## Locating a crystal of a given shear modulus among crystals that contain antimony

We ask which of 13 crystals that contain antimony has a shear modulus of 40.9 GPa, within 1.0 GPa, and calculate the shear modulus one candidate at a time with PET-MAD-S 1.6 in UPET 0.3.1.

Each candidate already has a calculated volume per atom, shown in the table.

```
candidate,volume per atom (Å³)
Al8SbAs3P4 (R3m),22.472
AlGa4SbP4 (Cm),21.776
Al2GaSb3 (P3m1),29.344
Al2GaIn5Sb2As6 (Pm),27.736
AlGa7Sb8 (Pmm2),28.988
Al3InSb2P2 (Pmm2),25.921
Ba4BiSb (I4mm),43.699
Al3GaSb3As (R3m),27.675
GaIr2Sb (P-6m2),17.910
Al3In3Sb5As (P3m1),31.000
In2CuSbS2 (I-4m2),25.317
CaPb2SbP (P3m1),31.147
Al2Ga2SbAs3 (P3m1),24.349
```

The search draws on earlier results for crystals that contain antimony, in which the shear modulus is mostly lower where the volume per atom is larger.

The search starts with In2CuSbS2 and yields 20.7 GPa. Since the value lies below the target, we choose a smaller volume per atom and calculate AlGa4SbP4 (21.776 Å³), which gives 44.1 GPa. A linear estimate from the last two results suggests a volume per atom of about 22.260 Å³. Among those left, Al8SbAs3P4 is closest with 22.472 Å³. Its result is 40.5 GPa. With this result the search finds its crystal and stops after three runs.